The question here is at which share of Pb replaced by Sn the density of Pb3SeS2 (I4/mmm) comes within 0.10 g/cm³ of 5.46 g/cm³. I answered it with r2SCAN+rVV10 calculations in the unnamed plane-wave code. Only the settings 0, 16.7, 66.7, 83.3 and 100 % are open to calculation here.

I started at 66.7 %, which gives 6.32 g/cm³. This is above the target. To learn which way to go, I made a second run at 83.3 % and obtained 5.86 g/cm³. A straight line through the last two runs reaches the target at about 98 %. The nearest setting available is 100 %, which gives 5.52 g/cm³. With this result the search is finished, after three runs in total.

The table below records every run, in the order in which I performed them.

```
share replaced (%)  density (g/cm³)
66.7                           6.32
83.3                           5.86
100                            5.52
```